The question is which pressure gives TaCrC2 (P-6m2) a Fermi velocity of 3.512 ×10⁵ m/s, within 0.010 ×10⁵ m/s. It is answered by calculations with PBE, carried out in CP2K 2026.2. Calculations are available only at the following settings: 0, 5, 10 and 20 GPa.

The search begins at 0 GPa, which gives 3.438 ×10⁵ m/s. The search proceeds to 10 GPa and obtains 3.579 ×10⁵ m/s. This follows from the first run, made at the edge of the range, having returned too low a value, which left only one side to explore. On a straight line through the two latest runs, the target falls at about 5.2 GPa. At 5 GPa, the nearest setting, the value is 3.510 ×10⁵ m/s. This is within the tolerance, and the search ends after three runs.

For reference, the runs described above are tabulated here in the order in which they were performed.

| pressure (GPa) | mean Fermi velocity (×10⁵ m/s) |
|---|---|
| 0 | 3.438 |
| 10 | 3.579 |
| 5 | 3.510 |